# Search over share of Al replaced by Ga for a chosen Poisson's ratio of Al2O3 (R-3c)

I want to know at which share of Al replaced by Ga the Poisson's ratio of Al2O3 (R-3c) reaches 0.258, within 0.004. I answer this with PBEsol calculations in VASP 6.6.1. The available runs cover 0, 25, 50, 75 and 100 % and nothing in between.

The first run, at 100 %, gives 0.311. My first run used a setting at one end of the available range, and the value came out too high. That left only the settings on one side. I ran 50 % next, and it gave 0.273. The linear estimate from the last two points is 30 %. I take 25 % as the nearest available setting. It gives 0.259. That is within the tolerance, so I ended the search here after three runs.